## Looking through crystals of two elements for a given refractive index

The goal is a refractive index of 1.219, within 0.050, found among 9 crystals of two elements. The refractive index of each candidate is calculated in turn with PBEsol in VASP.

Here is the band gap of each candidate, from earlier calculations.

\begin{tabular}{lrr}
\hline
candidate & structure & band gap (eV) \\
\hline
BN & wurtzite & 4.95 \\
TiO2 & Pbcn & 2.63 \\
CsCl & rock salt & 4.88 \\
LiI & zinc blende & 4.32 \\
GeC & zinc blende & 1.53 \\
BaO & NiAs type & 2.43 \\
MgF2 & P3\_121 & 6.52 \\
ZrO2 & P4\_2/nmc & 3.98 \\
MgC2 & P4\_2/mnm & 2.32 \\
\hline
\end{tabular}

We can use a trend seen before in crystals of two elements: a larger band gap mostly comes with a lower refractive index. It points to the next candidate.

The search opens with CsCl, whose refractive index is 1.581. Since the result is too high, we turn to MgF2, which has a larger band gap (6.52 eV). It gives 1.229. Found it after two runs. The search ends.